Screening crystals of space group I-4m2 that contain copper for a target transverse speed of sound

We screen 13 crystals of space group I-4m2 that contain copper for a transverse speed of sound of 2.975 km/s, within 0.080 km/s, calculating one candidate after another with PET-OMat-S in UPET 0.3.1. Each candidate's volume per atom, as obtained in earlier calculations, is given in the table.

| candidate | volume per atom (Å³) |
|---|---|
| Al2CuAsS2 | 20.2 |
| Al2CuAsTe2 | 26.4 |
| Li2CoCuO4 | 8.6 |
| CoNi2Cu | 11.0 |
| Li2FeCuO4 | 8.9 |
| CoNiCu2 | 11.3 |
| CoNiCuMo | 12.0 |
| TiCu2Ag | 14.5 |
| BaFeCuAs2 | 21.1 |
| Al2CuPSe2 | 21.7 |
| Li2NiCuO4 | 8.7 |
| Al2CuAsSe2 | 22.6 |
| CoCuRhMo | 12.9 |

The choice is guided by earlier results for crystals of space group I-4m2 that contain copper: where the volume per atom is larger, the transverse speed of sound is mostly lower.

CoNiCu2 comes first and gives 2.711 km/s.

Since the value falls short of the target, Li2FeCuO4 follows, with a smaller volume per atom (8.9 Å³) and a result of 4.214 km/s.

A linear estimate from the last two results gives a volume per atom of about 10.9 Å³. The closest remaining candidate, CoNi2Cu at 11.0 Å³, yields 2.921 km/s.

The result meets the target of 2.975 km/s within tolerance, and the search ends with this crystal after three runs.